At what share of Ir replaced by Fe does Ni4Ir5 (I4/mmm) arrive at a lattice parameter c of 3.648 Å, give or take 0.004 Å? The search below answers this with PBEsol calculations in VASP 6.6.1. Because runs can only be performed at 0, 40, 60, 80 and 100 %, the question comes down to choosing among these settings.

Starting at 80 %, the calculation returns 3.541 Å. Since the value is too low and the direction is not yet known, a second run is made at 60 %. It yields 3.636 Å.

That moved in the right direction without quite getting there, and a run further on at 40 % gives 3.646 Å. The result sits close enough to the target to count as a hit, and the search finishes after three runs.